# Finding the thickness of a film with (11-20) faces that gives ZnCd3Se2S2 (R3m) a chosen band gap

At which thickness of a film with (11-20) faces does the band gap of ZnCd3Se2S2 (R3m) come to 2.423 eV, within 0.030 eV? We determine this with PBE+D3 in SIESTA 5.4.2. A relaxation with PBEsol provides the crystal structures used here. The available settings are 4.1, 6.2, 8.2 and 10.3 Å, and no others.

The first run, at 10.3 Å, gives 1.750 eV. A first result below the target at the outermost setting leaves only one direction open. The search therefore turns to 8.2 Å and finds 1.901 eV. Continuing in the same direction, we calculate at 6.2 Å and get 2.000 eV. This moves toward the target without reaching it, so the next run lies further on, at 4.1 Å. It gives 2.443 eV. This lies within the tolerance of the target, so the search ends.